Screening crystals that contain selenium by formation energy

I look among 11 crystals that contain selenium for one with a formation energy of -0.921 eV/atom within 0.020 eV/atom, calculating each candidate in turn with PBE+D3(BJ) in GPAW. The table gives the volume per atom of each candidate, taken from earlier calculations.

| candidate | volume per atom (Å³) |
|---|---|
| Al7GaTe4Se4 (R3m) | 27.3 |
| WSe2 (P6_3/mmc) | 19.8 |
| VBiSe4 (P2/m) | 23.1 |
| Nb2Mo2SeS7 (P3m1) | 18.2 |
| ZnCdTeSe (Pmm2) | 28.1 |
| Ti2Pt3Se9S (P3m1) | 20.3 |
| Hf4Se3S5 (P3m1) | 22.6 |
| HfSnSe2S2 (Pm) | 23.8 |
| Mo4Se7S (R3m) | 19.3 |
| TiW3SeS7 (P3m1) | 17.8 |
| AlGaTeSe (P3m1) | 27.3 |

For crystals that contain selenium, a larger volume per atom has mostly gone with a higher formation energy in earlier results, and this guided my choice.

Starting with AlGaTeSe, I obtain a formation energy of -0.431 eV/atom. That is too high, so I take a crystal with a smaller volume per atom next: Hf4Se3S5, with 22.6 Å³. It gives -1.564 eV/atom. To bring the value up, I pick HfSnSe2S2, with a larger volume per atom (23.8 Å³), and get -0.933 eV/atom. With this result, the search is complete. This is the crystal I was after.